Target mean nearest-neighbour distance for Zn5CdSe6 (P3m1): search over share of Zn replaced by Mg

At which share of Zn replaced by Mg does the mean nearest-neighbour distance of Zn5CdSe6 (P3m1) reach 2.553 Å, within 0.006 Å? We answer this with LDA calculations in the unnamed code. Only the settings 0, 20, 60, 80 and 100 % can be computed, and the search is restricted to them.

At 80 %, the first result is 2.514 Å. Too low, but a single run does not tell us the direction. At 100 % the result is 2.549 Å. With this, the target is met and the search is complete.